For 8 crystals of space group Amm2 that contain oxygen, the question is which one has an effective electron mass of 0.719 mₑ, give or take 0.020 mₑ. The effective electron mass of each candidate is calculated in turn with PBEsol+U in SIESTA. Before these calculations, the crystal structures had been relaxed with r2SCAN. For each candidate, the band gap is already known from earlier calculations:

\begin{tabular}{lr}
\hline
candidate & band gap (eV) \\
\hline
SrCa2Ti3O9 & 2.38 \\
MgZnSn4O10 & 1.39 \\
SrTi3Pb2O9 & 2.38 \\
HfTiSn2O6 & 1.99 \\
ZnCdSn4O10 & 0.68 \\
ZnCuSn4O10 & 1.10 \\
BaSn2PbO6 & 0.87 \\
Ba2SrTi3O9 & 2.32 \\
\hline
\end{tabular}

Among crystals of space group Amm2 that contain oxygen, a larger band gap has mostly gone with a larger effective electron mass in earlier results, and the search uses this as a guide.

For SrTi3Pb2O9, the first candidate, the result is 0.813 mₑ. Since the value is above the target, a candidate with a smaller band gap is chosen: HfTiSn2O6, at 1.99 eV. Its result is 0.361 mₑ. Following a straight line through the previous two results, a band gap of about 2.30 eV should hit the target. The candidate nearest to that is Ba2SrTi3O9 (2.32 eV), giving 0.731 mₑ. With this result, the search has found its crystal.